The question in this section is which of 10 crystals that contain tin has a formation energy of -0.40 eV/atom, to within 0.07 eV/atom. The formation energy was calculated one candidate at a time with PBEsol in the unnamed code. The volume per atom of each candidate is already known from earlier calculations and is listed in the table below.

| candidate | structure | volume per atom (Å³) |
|---|---|---|
| Cu2HgSnTe4 | I-42m | 29.5 |
| MoSnO5 | Pmc2_1 | 16.2 |
| Cs4GeSnICl11 | Cm | 31.6 |
| SrSnP | P4/nmm | 27.7 |
| CdCu2SnSe3S | Cm | 23.1 |
| Hf2SnC | P6_3/mmc | 17.0 |
| Si5Sn7 | C2 | 28.0 |
| GeSnO4 | C2 | 18.6 |
| Si3Ge3Sn2 | Cm | 24.3 |
| SiSn2Pb | R3m | 32.3 |

Previous results indicate that, for crystals that contain tin, those with a larger volume per atom tend to have a higher formation energy as well. I used this to select the candidates.

I began with Si3Ge3Sn2, which gives 0.09 eV/atom. The value is above the target, so the next candidate has a smaller volume per atom. This is GeSnO4 (18.6 Å³), which gives -1.47 eV/atom. A linear estimate based on the last two results suggests a volume per atom of about 22.5 Å³. Of the remaining crystals, CdCu2SnSe3S (23.1 Å³) lies nearest to this, and its result is -0.36 eV/atom. This lies close enough to the target of -0.40 eV/atom, so the search ended with this crystal after three runs.